This section searches 11 crystals of space group P-4m2 for a degree of spin polarisation near the Fermi level of 31 % ± 4 %. Calculations use PBE in CP2K 2026.2, one candidate at a time. The calculations use structures previously relaxed with PBEsol. Known values of mean atomic mass for all candidates:

```
candidate   mean atomic mass (u)
Mn2CuAgAs2                    72
KMnCuN2                       37
Mn2Au3Rh3                    126
HfVS4                         60
KVCuN2                        36
KCrCuN2                       37
Mn2AgAuAs2                    94
ZnCuO2                        40
MnCo2Ni4Ru                    64
MnFeCo2Ni4                    58
NbVO4                         35
```

Among crystals of space group P-4m2, a higher mean atomic mass has mostly gone with a lower degree of spin polarisation near the Fermi level in earlier results, and the search uses this.

1. The search starts with ZnCuO2, which gives 97 %.
2. This is too high, so a crystal with a higher mean atomic mass is next: Mn2AgAuAs2, with 94 u. It gives 8 %.
3. Fitting a straight line to the last two points gives a mean atomic mass of about 80 u. Mn2CuAgAs2, at 72 u, is the nearest match left. It yields 28 %.

This crystal fits the search, which ends after three runs.